We're searching for the strain along [110] under uniaxial stress that gives Ge (diamond) a volume per atom of 23.000 Å³, plus or minus 0.010 Å³, by running PET-OMAD-S in UPET at several settings. Runs exist for -0.8, 0, +0.8 and +1.6 %. Those are the only settings we can pick from.

Our first setting is 0 %, and it gives 22.804 Å³.

The value so far is too low. We know that stretching a crystal usually gives it more volume, so the next setting should lie on the side that corrects this. That points to +0.8 %, which gives 22.899 Å³.

A straight line through the last two results hits the target at roughly +1.65 %. The nearest setting to that is +1.6 %, which gives 22.994 Å³.

That is within the tolerance, so the search ends here, after three runs.